The target for NaLi3Ta2Nb2O12 (Cm) is a minimum direct gap of 3.551 eV, within 0.004 eV. The setting to find is the biaxial strain in the (001) plane, and optB88-vdW calculations in CP2K are used for it. The structures come from an earlier relaxation with PBE. The available settings are -1.5, 0, +1.5 and +3 %, and no others.

Run one is at 0 % and yields 3.522 eV.

That is too low. One run alone does not tell which way to go, so the next is at +3 %. It gives 3.574 eV.

A straight line through the last two runs reaches the target at about +1.7 %. The nearest available setting is +1.5 %, which gives 3.551 eV.

That is within the tolerance, so the search stops here.

The table below lists every run so far, earliest first.

```
strain (%)	minimum direct gap (eV)
0	3.522
3	3.574
1.5	3.551
```